The mean nearest-neighbour distance of ZrNbO4 (R-3m) is to be brought to 2.1668 Å, within 0.0008 Å, by choosing the strain along [0001] under uniaxial stress. r2SCAN calculations in VASP 6.6.1 are used. The possible settings are -1, 0, +1 and +2 %. Values between them were not calculated.

The search starts at 0 %. This gives 2.1609 Å. The result so far was too low. Since stretching a crystal usually moves its atoms apart, the next run used +2 %. It gave 2.1710 Å. A straight line through the last two runs reaches the target at about +1.2 %. The nearest available setting is +1 %. It gives 2.1672 Å. This is within the tolerance, and the search ended.